My question here is simple: what strain along [11-20] under uniaxial stress brings the density of TiS (NiAs type) to 4.58 g/cm³, give or take 0.01 g/cm³? To find out, I ran PBEsol calculations in GPAW. Only the following settings could be computed: -1.5, 0, +1.5 and +3 %.

I started at 0 % and got 4.64 g/cm³. So far the value was too high. It is well established that stretching a crystal usually lowers its density, so the next setting to try was +1.5 %, and it gave 4.61 g/cm³.

Drawing a straight line through the last two results, I expect the target near +3.0 %. I ran the closest available setting, +3 %, and got 4.58 g/cm³. That result lies within the tolerance, so three runs were all it took.